Adjusting share of Y replaced by Lu to obtain a given mean nearest-neighbour distance for Y4S3O3 (Pm)

The question is at which share of Y replaced by Lu the mean nearest-neighbour distance of Y4S3O3 (Pm) reaches 2.322 Å, within 0.002 Å. I answer it with PBEsol calculations in VASP 6.6.1. The set of settings I can compute is fixed to 0, 25, 50, 75 and 100 %, and no other setting can be checked.

I begin with a run at 50 % and obtain 2.349 Å.

The value is too high, but I do not yet know the direction. At 0 %, I obtain 2.362 Å.

That was the wrong direction. Next I take 100 %, on the other side, with a result of 2.322 Å.

This is close enough to 2.322 Å, so no further run is needed.